# Finding the biaxial strain in the (001) plane that gives ZrHfO4 (P-4m2) the wanted maximum zone-centre phonon frequency without LO shift

Goal: find the biaxial strain in the (001) plane that brings the maximum zone-centre phonon frequency without LO shift of ZrHfO4 (P-4m2) to 628 cm⁻¹ within 4 cm⁻¹, using PBE calculations in VASP. The settings open to me are 0, +1, +2 and +3 %. Nothing in between can be run.

Starting point: 0 %, with a result of 640 cm⁻¹. The first run was at the end of the setting range, and its value was too high. With only one direction left, I moved to +1 %, which gave 620 cm⁻¹. No setting meets the target. The target of 628 cm⁻¹ lies between the results for 0 % and +1 %, which are neighbours, but neither is within tolerance. The closest is +1 % with 620 cm⁻¹. A straight line between the two results reaches 628 cm⁻¹ at about +0.6 %.